Which biaxial strain in the (001) plane gives Na4LiF5 (I4/mmm) a band gap of 5.839 eV, within 0.020 eV? Runs with PBE in CP2K settle the question. Calculations are available only at the following settings: -2, -1, 0, +1 and +2 %.

Starting at +1 %, the value comes out as 5.940 eV.

The result lies above the target, and one run cannot show which way to move. The run at 0 % gives 6.044 eV.

A linear estimate from the last two runs points to about +2.0 %. The closest setting available is +2 %, which gives 5.836 eV.

The target of 5.839 eV is thus met within the tolerance, and the search stops here.

The runs appear in the table below in the order in which they were carried out.

| strain (%) | band gap (eV) |
|---|---|
| 1 | 5.940 |
| 0 | 6.044 |
| 2 | 5.836 |